## A target maximum atomic spin moment among films that contain antimony

We searched 11 films that contain antimony for a maximum atomic spin moment of 3.6 μB (tolerance 0.1 μB), calculating one candidate after another with PBE in CP2K 2026.2. For each candidate, the density of states near the Fermi level from earlier calculations is as follows:

<table>
<tr><th>candidate</th><th>crystal structure</th><th>film</th><th>DOS within 0.2 eV of the Fermi level (states/eV per atom)</th></tr>
<tr><td>Cr2SbAs(010)</td><td>–</td><td>7 Å, Sb at the surface</td><td>0.59</td></tr>
<tr><td>Sc2Mn3Pt5Sb5(110)</td><td>–</td><td>11 Å, Sc at the surface</td><td>0.32</td></tr>
<tr><td>CrSb2(010)</td><td>Pnnm</td><td>13.8 Å</td><td>0.52</td></tr>
<tr><td>Mn4Al2BiSb(100)</td><td>–</td><td>10 Å, Bi at the surface</td><td>0.75</td></tr>
<tr><td>Mn3Pt5Re2Sb5(110)</td><td>–</td><td>11 Å, Re at the surface</td><td>0.49</td></tr>
<tr><td>LuTi2Ge2Sb(100)</td><td>–</td><td>7 Å, Lu at the surface</td><td>0.80</td></tr>
<tr><td>Mn4Al2SbAs(100)</td><td>–</td><td>10 Å, As at the surface</td><td>0.65</td></tr>
<tr><td>Mn4Al2PbSb(100)</td><td>–</td><td>10 Å, Pb at the surface</td><td>0.75</td></tr>
<tr><td>Mn2AlSb(100)</td><td>–</td><td>10 Å, Sb at the surface</td><td>0.72</td></tr>
<tr><td>Mn3Cu2Pt5Sb5(110)</td><td>–</td><td>11 Å, Cu at the surface</td><td>0.44</td></tr>
<tr><td>MnPtSb(110)</td><td>–</td><td>11 Å, Mn at the surface</td><td>0.43</td></tr>
</table>

For films that contain antimony, earlier results show that a higher density of states near the Fermi level mostly goes with a smaller maximum atomic spin moment. The choice of candidate follows this. First up is Sc2Mn3Pt5Sb5(110): its maximum atomic spin moment comes out at 4.4 μB. The result is above the target, so we moved to Mn3Cu2Pt5Sb5(110), whose density of states near the Fermi level is higher at 0.44 states/eV per atom. It gives 4.5 μB. Mn3Cu2Pt5Sb5(110) does not follow the rule of thumb: its result lies further from the target, so the density of states near the Fermi level alone is not enough. We continued. Since the value is too high, we move to a higher density of states near the Fermi level. The candidate is CrSb2(010) (0.52 states/eV per atom), which gives 4.0 μB. A linear estimate from the last two points suggests a density of states near the Fermi level near 0.58 states/eV per atom. The closest remaining candidate is Cr2SbAs(010), at 0.59 states/eV per atom, giving 3.6 μB. This is the crystal sought, so the search ends here.